The aim here is to find the shear strain between [100] and [001] at which the mean nearest-neighbour distance of LaAu (Cmcm) reaches 3.0714 Å, within 0.0040 Å. Calculations with r2SCAN in VASP 6.6.1 provide the answer. Because runs can only be performed at 0, +2.25, +4.5 and +6.75 %, the question comes down to choosing among these settings.

A first calculation at 0 % yields 3.1579 Å.

The search began at the edge of the range, where the result turned out too high. That narrowed the options to settings on one side only, and the following run, with +4.5 %, gives 3.1050 Å.

A linear estimate from the last two runs points to roughly +7.4 %, so the next run uses the nearest available setting, +6.75 %, and yields 3.0713 Å.

This is within the tolerance of the target value, so no further runs are needed.